Which pressure gives H3C4S2NO (P-1) a lattice parameter c of 10.1708 Å? A deviation of up to 0.0600 Å is accepted. The lattice parameter c is calculated with rVV10 in the unnamed plane-wave code. Calculations can be done for 0, 2, 4 and 6 GPa and for no other setting.

A first calculation at 0 GPa gives 10.6326 Å.

Current value: too high. Because pressure usually shortens the lattice parameters, we move to 4 GPa. Result: 9.6626 Å.

A linear estimate from the last two points gives about 1.9 GPa. We run the closest available setting, 2 GPa, and get 10.1756 Å.

This meets the target, 10.1708 Å, within the tolerance. The search took three runs.